Screening crystals of space group Pm that contain tin for a specified density

The density of 14 crystals of space group Pm that contain tin is calculated one candidate at a time, with r2SCAN in the unnamed code, until one reaches 10.3 g/cm³ within 0.3 g/cm³.

For all candidates the mean atomic mass is known and listed below.

| candidate | mean atomic mass (u) |
|---|---|
| Cd3Ni2AgPtSn3 | 111.37 |
| HfSiSn2O8 | 47.67 |
| Al4SnPbO8 | 40.13 |
| CuAg2Sn | 99.50 |
| Si3GeSn2P8 | 45.86 |
| SiSn5N8 | 52.41 |
| Cu2Ag10Sn3Sb | 105.23 |
| SiGe4Sn2Pb | 95.40 |
| Ag5PdSn2 | 110.40 |
| Ni2Ru2Si2GeSn | 70.88 |
| Si7Sn | 39.41 |
| Cd3Ni2Pt2Sn3 | 120.09 |
| Si2Ge3SnPbC | 76.50 |
| Si3Ge2SnN8 | 32.88 |

The choice is guided by earlier results for crystals of space group Pm that contain tin: a higher mean atomic mass usually comes with a higher density.

1. Starting with Si3Ge2SnN8 gives a density of 4.6 g/cm³.
2. The value lies below the target, so CuAg2Sn is chosen for its higher mean atomic mass, 99.50 u. It yields 9.5 g/cm³.
3. Drawing a straight line through the two most recent results points to a mean atomic mass of roughly 110.38 u. Among the candidates left, Ag5PdSn2 lies closest, at 110.40 u, and its calculation returned 10.1 g/cm³.

This is within the tolerance, and the search stops at this crystal after three runs.